Which of the crystals of three elements has the wanted Debye temperature?

Task: which of 10 crystals of three elements has a Debye temperature of 724.95 K, within 20.00 K? We calculate the Debye temperature with PET-OMat-S in UPET, one candidate at a time.

Each candidate has a known mean atomic mass. You find it in the following table.

| candidate | mean atomic mass (u) |
|---|---|
| Ta4CrC5 (R-3m) | 83.6 |
| ZrTi2N3 (Immm) | 38.2 |
| RuSbAs (Pmn2_1) | 99.3 |
| TiMoGe (P3m1) | 72.1 |
| CoNiCu (C2/m) | 60.4 |
| LuMnRh2 (Heusler) | 108.9 |
| ZrHfN2 (R3m) | 74.4 |
| CdPbSe2 (P6_3mc) | 119.4 |
| Co3Ni2Pt3 (Pmm2) | 109.9 |
| NbMoN2 (P3m1) | 54.2 |

We use a trend from earlier results. In crystals of three elements, a higher mean atomic mass usually comes with a lower Debye temperature.

For LuMnRh2, the first candidate, the Debye temperature is 301.16 K. The result is too low. Next comes a crystal with a lower mean atomic mass. We take NbMoN2 (54.2 u) and get 714.67 K. This value is close enough to 724.95 K. We have found our crystal.